## Al2Ga3Sb4As (Imm2): solving for the shear strain between [100] and [001] that yields a given mean nearest-neighbour distance

The question here is at which shear strain between [100] and [001] the mean nearest-neighbour distance of Al2Ga3Sb4As (Imm2) reaches 2.6200 Å, within 0.0020 Å. We answer it with PET-OMat-S calculations in UPET 0.3.1. You can choose from 0, +2.25, +4.5 and +6.75 %. Other settings cannot be run.

Our first setting is 0 %, which gives 2.6446 Å. With the first run at the end of the range already too high, every remaining candidate lies on one side. The workflow picks +2.25 % and obtains 2.6346 Å. A straight line through the last two runs reaches the target at about +5.5 %. The nearest available setting is +4.5 %, which gives 2.6242 Å. The last step went the right way but not far enough, so we go further, to +6.75 %. It gives 2.6147 Å. The closest result is 2.6242 Å, from +4.5 %, but it is still outside the tolerance. The target 2.6200 Å lies between the results for the neighbouring settings +4.5 % and +6.75 %, and a linear estimate places it at about +5.5 %.